## Which crystal to pick among crystals that contain zirconium for a target maximum zone-centre phonon frequency without LO shift

Among 8 crystals that contain zirconium, the task is to find one with a maximum zone-centre phonon frequency without LO shift of 751 cm⁻¹, within 20 cm⁻¹. Candidates were run with MACE-MPA-0+D3(BJ) in MACE 0.3.16, one by one.

Previous calculations already provide the volume per atom for all candidates. They are collected in the table.

```
candidate	structure	volume per atom (Å³)
Ba3ZrSn2O9	Cmmm	14.65
CaZrO3	R-3	13.88
BaCaZr2O6	I-42m	14.21
Zr3GeO8	C2/m	12.18
ZrHfSeO3	Pmm2	16.06
Zr5SeS9	P3m1	22.35
Zr2Hf3Se10	P-3m1	24.15
Zr2SeS3	P-3m1	22.78
```

Earlier results for crystals that contain zirconium show that those with a larger volume per atom mostly have a lower maximum zone-centre phonon frequency without LO shift. This guides the choice of the next candidate. The first candidate is Ba3ZrSn2O9, whose maximum zone-centre phonon frequency without LO shift comes out at 708 cm⁻¹. Below the target, so the search turns to a smaller volume per atom. For BaCaZr2O6, with a volume per atom of 14.21 Å³, the result is 762 cm⁻¹. So this is the crystal we were after, and no further candidates need checking.